The question is at which biaxial strain in the (111) plane the volume per atom of Si3SnC4 (P-43m) reaches 11.94 Å³, within 0.02 Å³. Calculations with PBEsol in CP2K 2026.2 answer it. No runs can be made at settings other than -1, -0.5, 0, +0.5 and +1 %.

Run 1: -1 %. Result: 11.52 Å³. Status: the value is too low. Known relation: stretching a crystal usually gives it more volume. Next setting: 0 %. Result: 11.72 Å³. A linear estimate from the last two runs gives about +1.10 %. The closest setting available is +1 %. The run there gives 11.93 Å³. The tolerance is met. The search concludes with three runs in total.